For Ta2WC3 (C2/m), the pressure is varied until the lattice parameter c equals 6.17 Å within 0.01 Å. Each run is an r2SCAN calculation in the unnamed code. Runs are available only at the following settings: 0, 5, 10 and 15 GPa.

The first run, at 0 GPa, gives 6.25 Å. The current value is too high. Since pressure usually shortens the lattice parameters, the next run uses 5 GPa. It gives 6.22 Å. From a straight line through the two latest results, the target falls at roughly 13.3 GPa. The closest available setting is 15 GPa. It yields 6.17 Å. This is within tolerance of the target, and the search ends.